### Searching crystals that contain gallium for a target formation energy

The target is a formation energy of -0.3587 eV/atom, with a tolerance of 0.0600 eV/atom, among 11 crystals that contain gallium. Each candidate is calculated in turn with LDA in Quantum ESPRESSO 7.5. For each candidate, the volume per atom is already known from earlier calculations:

\begin{tabular}{lrr}
\hline
candidate & structure & volume per atom (Å³) \\
\hline
GaIn3N4 & Cm & 13.946 \\
Ga3SbAsP & Imm2 & 22.947 \\
GaSi & I-4m2 & 16.119 \\
Y6GaPbB2 & P4/mmm & 23.478 \\
AlGa2In3N6 & P31m & 12.841 \\
SrGa2H2 & P-3m1 & 14.408 \\
AlGaIn2O6 & R3 & 10.522 \\
Ga3AsPN & P3m1 & 17.372 \\
GaAlN2 & P-6m2 & 10.165 \\
SrGaSO2 & P4/mmm & 14.550 \\
Ga5InSbAs5 & P3m1 & 23.857 \\
\hline
\end{tabular}

For crystals that contain gallium, earlier results suggest that the formation energy is mostly higher where the volume per atom is larger. Candidates are chosen with this in mind.

Starting with Ga3SbAsP, the calculation gives -0.2341 eV/atom. The result exceeds the target. Moving to a smaller volume per atom, the next candidate is GaSi (16.119 Å³), which gives 0.2167 eV/atom. Contrary to the rule of thumb, GaSi took the value further from the target. Clearly volume per atom does not decide everything, and the search continues. Since the value is above the target, a candidate with a smaller volume per atom is chosen: AlGa2In3N6, at 12.841 Å³. Its result is -0.5683 eV/atom. A straight line through the last two results puts the target at a volume per atom of about 13.716 Å³. Of the remaining candidates, GaIn3N4 comes nearest (13.946 Å³), and it gives -0.3104 eV/atom. That is within the tolerance: the crystal sought is GaIn3N4, with -0.3104 eV/atom, found after four runs.